### Finding the right mean nearest-neighbour distance among crystals that contain thallium

Which of these 11 crystals that contain thallium has a mean nearest-neighbour distance of 2.4446 Å, give or take 0.0300 Å? We work through them one by one with PET-OMAD-S runs in UPET.

Here is the mean atomic mass for every candidate, known before the search:

| candidate | structure | mean atomic mass (u) |
|---|---|---|
| LuTl3 | Cu3Au type | 197.0 |
| LuTlSe2 | R-3m | 134.3 |
| TlPbBr3 | Pnma | 130.3 |
| InTlSe2 | I4/mcm | 119.3 |
| CsKTl2F6 | F-43m | 69.5 |
| Cs2InTlF6 | Fm-3m | 69.9 |
| Cs2TlAuI6 | P4/mmm | 142.9 |
| TlBiTe2 | R-3m | 167.1 |
| Rb2TlSbCl6 | Fm-3m | 71.0 |
| TlCu2Se2 | I4/mmm | 97.9 |
| HfTlIrRu | F-43m | 169.0 |

Among crystals that contain thallium, a higher mean atomic mass mostly goes with a larger mean nearest-neighbour distance in earlier results. We use that to guide the choice.

Run 1 is Cs2TlAuI6, and the mean nearest-neighbour distance comes out as 3.1127 Å. Too high, so we chose CsKTl2F6, with a lower mean atomic mass of 69.5 u. It gives 2.4504 Å. That settles it: this is the crystal we were looking for.